### The biaxial strain in the (001) plane that gives SiGeO4 (Cmmm) a chosen strain normal to the plane

The aim is to find the biaxial strain in the (001) plane at which the strain normal to the plane of SiGeO4 (Cmmm) reaches 0.85 %, within 0.20 %. Calculations with WC in GPAW 26.7.0 answer this. Only the settings -3, -1.5, +1.5 and +3 % were available for the runs.

The starting point is +3 %. It gives -1.57 %. The value obtained so far is too low. Since a crystal that is stretched in a plane usually gets thinner across it, the search moves to +1.5 %. This run gives -0.83 %. Fitting a straight line to the last two runs points to about -1.9 %. We take -1.5 % as the nearest option. The result is 0.93 %. The tolerance is met, and the search stops after three runs.